Among 13 crystals that contain indium, which one has a maximum zone-centre phonon frequency without LO shift of 305.64 cm⁻¹ to within 10.00 cm⁻¹? We calculate the maximum zone-centre phonon frequency without LO shift with MACE-MPA-0 in MACE 0.3.16, taking one candidate at a time. The table below lists the mean nearest-neighbour distance of each candidate, as known from earlier calculations.

| candidate | structure | mean nearest-neighbour distance (Å) |
|---|---|---|
| ZnInCdNi | P4mm | 2.777 |
| GaIn3P4 | Cmmm | 2.642 |
| InAu2 | P6_3/mmc | 2.839 |
| Ba10Al10InSn | Pmm2 | 3.189 |
| TiIn2Ag | P3m1 | 2.954 |
| Al3Ga2InP6 | P31m | 2.399 |
| InNi6Sn | P-6m2 | 2.556 |
| InAgAu3 | P3m1 | 2.789 |
| Ba2NdIn | Heusler | 3.729 |
| YAl2InN4 | Pmmm | 2.231 |
| Ga3In5Pt4 | P-43m | 2.720 |
| In5B2Sb7 | R3m | 2.622 |
| GaInAsN | R3m | 2.152 |

Earlier results for crystals that contain indium show that those with a larger mean nearest-neighbour distance mostly have a lower maximum zone-centre phonon frequency without LO shift. We use this to guide the choice among the candidates.

For GaInAsN, the first candidate, the calculation yields 447.95 cm⁻¹. To bring the value down, the next candidate is InNi6Sn, with a larger mean nearest-neighbour distance, namely 2.556 Å. Its result is 238.81 cm⁻¹. From a straight line through the two latest results, the target should be near a mean nearest-neighbour distance of 2.427 Å. The nearest candidate left is Al3Ga2InP6, at 2.399 Å, with a result of 400.34 cm⁻¹. The outcome of this search is negative. Judging from the values already obtained and from the rule that guided the choice of candidates, the crystal sought would have a mean nearest-neighbour distance somewhere between 2.399 Å and 2.556 Å. Among the candidates not yet tried, there is none in this range. The closest value we obtained was 238.81 cm⁻¹, for InNi6Sn.